Using VASP 6.6.1 and r2SCAN, the effective hole mass is calculated for candidates from a set of 14 crystals of space group P-6m2, one at a time, until a value within 0.1 mₑ of 2.2 mₑ is found. For each candidate, the band gap from earlier calculations is as follows.

| candidate | band gap (eV) |
|---|---|
| KCa4AsO3 | 1.64 |
| Ca2ZnO3 | 1.90 |
| Pb6SeS5 | 1.60 |
| Sc2AlBiO6 | 2.29 |
| Ag2SiPbO4 | 0.82 |
| Sc5GaN6 | 1.38 |
| Sc2ZrS2N2 | 0.93 |
| Y5GaN6 | 1.37 |
| Mg4As2S | 1.07 |
| Al2AgAuO4 | 0.76 |
| Mg2ZnO3 | 2.47 |
| BeAl2P2S | 0.73 |
| La2LuAlO6 | 3.84 |
| Y2Te2Se | 0.91 |

Earlier results for crystals of space group P-6m2 show that those with a larger band gap mostly have a larger effective hole mass. This guides the choice of candidates.

1. Candidate 1: Ca2ZnO3. Calculated effective hole mass: 1.9 mₑ.
2. Below target. Selecting a larger band gap: Sc2AlBiO6, band gap 2.29 eV, result 0.9 mₑ.
3. Sc2AlBiO6 moves the result in the wrong direction. The rule based on band gap does not hold in this case, and the search is continued. To raise the result, La2LuAlO6 is chosen, whose band gap is larger (3.84 eV). Its value is 2.2 mₑ.

This is the crystal that was looked for. No further candidates are examined.